The question considered here is at which biaxial strain in the (001) plane the mean nearest-neighbour distance of ZrW2 (cubic Laves) reaches 2.824 Å, to within 0.005 Å. It is answered by calculations with EAM in LAMMPS. The available settings are restricted to -3.6, -2.4, -1.2 and 0 %, and no intermediate values can be computed.

Starting at 0 %, one obtains 2.853 Å. The value obtained so far is too high. Since stretching a crystal usually moves its atoms apart, the next run is made at −1.2 %, which gives 2.821 Å. This result agrees with the target of 2.824 Å within the tolerance, and the search ends after two runs.